Here the biaxial strain in the (001) plane is varied until the density of HfCo2Si2 (I4/mmm) lies within 0.03 g/cm³ of 8.53 g/cm³. Every run uses PET-OMat-S and the program UPET. The calculations can be carried out only at the following settings: -2.4, -1.2, 0, +1.2 and +2.4 %.

The first run, at -2.4 %, gives 9.02 g/cm³. Our value is too high at this stage. Since stretching a crystal usually lowers its density, the next setting to try is -1.2 %, and it gives 8.89 g/cm³.

The straight line through the last pair of points crosses the target at about +2.1 %, so the next run is at +2.4 %, the nearest setting. It yields 8.52 g/cm³. The value is now close enough to 8.53 g/cm³, and no further runs are needed.